# Locating a target shear modulus among crystals that contain vanadium

Which of 10 crystals that contain vanadium has a shear modulus of 217 GPa, within 4 GPa? The shear modulus is calculated with PET-MAD-S 1.6 in UPET for one candidate at a time. From earlier calculations, the formation energies of the candidates are as follows.

| candidate | structure | formation energy (eV/atom) |
|---|---|---|
| VGe2B | P3m1 | 0.40 |
| ZrTaV4 | F-43m | −0.01 |
| TaNb2VN4 | P3m1 | −1.34 |
| Ti3VWSi3 | P6_322 | −0.73 |
| V3WP4 | P-3m1 | −0.77 |
| NbVGa6 | C2/m | −0.28 |
| TaVSi2 | R-3m | −0.05 |
| Nb2V3C5 | I4/mmm | −0.57 |
| TaVW2 | Pmmm | −0.10 |
| VMoGe4 | Cmme | −0.07 |

Since earlier results for crystals that contain vanadium mostly pair a higher formation energy with a lower shear modulus, the candidates are chosen accordingly.

1. The first candidate is ZrTaV4, whose shear modulus comes out as 43 GPa.
2. Too low a result calls for a lower formation energy. The choice falls on TaNb2VN4, whose formation energy is −1.34 eV/atom, and it gives 219 GPa.

The value matches 217 GPa within the tolerance, so this is the crystal sought.